At which biaxial strain in the (0001) plane does the minimum optical phonon frequency of Si2GeSn (P3m1) reach 77 cm⁻¹, within 1 cm⁻¹? Calculations with SevenNet-0 in SevenNet 0.13.0 answer this. Calculations are available only at the following settings: -2, -1, 0, +1 and +2 %.

At +1 %, the result is 68 cm⁻¹. Since the result is too low and one run cannot tell the direction, a second run follows at -1 %. It gives 75 cm⁻¹. Drawing a straight line through the last two results puts the target near -1.6 %. At the nearest setting, -2 %, the result is 78 cm⁻¹. The result is close enough to the target of 77 cm⁻¹, and the search stops here.